Which of 14 crystals of space group P3m1 reaches a shear modulus of 68.46 GPa, within 4.00 GPa? We answer this with PET-OMat-S in UPET, calculating one candidate at a time.

Earlier calculations give the volume per atom of each candidate, listed below.

| candidate | volume per atom (Å³) |
|---|---|
| GaInN2 | 13.90 |
| SiGeSn2Pb2 | 33.72 |
| ZnCdSeS | 24.88 |
| TiTaC | 13.55 |
| NbVN | 12.33 |
| ZrTiRuN3 | 10.50 |
| Al4Ga4Sb5As3 | 27.63 |
| HfTiVN3 | 10.12 |
| AlBAs2 | 18.71 |
| B6Sb5As | 17.64 |
| TiNbN | 13.17 |
| TaNbMoP3 | 15.51 |
| Al6Pt3Rh | 16.10 |
| NbMoN | 13.26 |

Among crystals of space group P3m1, a larger volume per atom mostly goes with a lower shear modulus, according to earlier results. The search uses this to pick candidates.

First, we calculate Al4Ga4Sb5As3 and obtain 30.32 GPa.

To raise the value, the next candidate is AlBAs2, with a smaller volume per atom of 18.71 Å³. It gives 60.93 GPa.

A linear estimate from the last two results places the target near a volume per atom of 16.52 Å³. The closest remaining candidate is Al6Pt3Rh, at 16.10 Å³, which yields 67.76 GPa.

That matches the target of 68.46 GPa within the tolerance, and the search ends after three runs.